For Sr2TiRuO6 (I4/m), the strain along [100] under uniaxial stress is changed until the mean nearest-neighbour distance is 2.0881 Å, within 0.0009 Å. All runs are done with PBE in the unnamed code. Only the values -4.5, -3, -1.5 and 0 % can be sampled in the calculations.

A first run at −3 % yields 2.0942 Å. The value so far is too high. We know that stretching a crystal usually moves its atoms apart. The next run therefore used −4.5 %. It gave 2.0886 Å. This value is close enough to the target. The search is complete after two runs.